The aim is to find the strain along [100] under uniaxial stress at which the band gap of GaInS3 (Cmc2_1) reaches 1.406 eV, within 0.007 eV. This is determined by calculations with rVV10 in the unnamed plane-wave code. Runs can be carried out at -3, -2, -1 and 0 % and at no other settings.

The first setting tested was 0 %, giving 1.265 eV.

The first run was made at the extreme end of the available settings, and its result was too low. Only settings on one side therefore remain, and -1 % was taken next. It gave 1.314 eV.

Joining the last two results by a straight line puts the target at roughly -2.9 %. At -3 %, the nearest available setting, the result was 1.402 eV.

The target of 1.406 eV is thereby met within the tolerance, and the search was stopped.